Which of 8 crystals that contain sulfur has a density of states near the Fermi level of 0.219 states/eV per atom, within 0.010 states/eV per atom? To find out, we calculate the density of states near the Fermi level of one candidate after another with WC in Quantum ESPRESSO. The crystal structures used here had been relaxed beforehand with r2SCAN. The following table lists the candidates together with their known mean atomic mass.

| candidate | structure | mean atomic mass (u) |
|---|---|---|
| ZnCuTeS | R3m | 72.1 |
| NbS | WC type | 62.5 |
| ZrS | NiAs type | 61.6 |
| SrCu4CS | P-6m2 | 55.1 |
| CdCu2S2 | I4/mmm | 60.7 |
| Na4SrCS | P-6m2 | 32.0 |
| KTaS3 | cubic perovskite | 63.2 |
| ZnPbTeS | P4/mmm | 108.1 |

Since earlier results for crystals that contain sulfur show that a higher mean atomic mass mostly goes with a higher density of states near the Fermi level, the mean atomic mass serves as a guide in this search.

Starting with ZrS, we obtain a density of states near the Fermi level of 0.414 states/eV per atom. To bring the value down, we go to a lower mean atomic mass. The candidate SrCu4CS, at 55.1 u, gives 0.255 states/eV per atom. Since the value is too high, the next candidate is Na4SrCS, with a lower mean atomic mass of 32.0 u. Its result is 0.221 states/eV per atom. Since this is within the tolerance of the target, no further crystals need to be examined.